Finding the biaxial strain in the (100) plane at which W2SeS3 (Cm) reaches a chosen volume per atom

For W2SeS3 (Cm), the question is what biaxial strain in the (100) plane gives a volume per atom of 17.62 Å³, within 0.05 Å³. Runs at different settings were calculated in SevenNet with SevenNet-0+D3(BJ). Only a fixed set of settings is available for the runs, namely -1.2, 0, +1.2 and +2.4 %.

The value at 0 %, the first setting tried, is 17.94 Å³.

At this stage the value is too high. Since stretching a crystal usually gives it more volume, the search moved to -1.2 %, and the calculation there gave 17.61 Å³.

This result is close enough to the target of 17.62 Å³, and the search stops after two runs.

Interpolation between the runs gives about -1.16 % as the setting for exactly 17.62 Å³.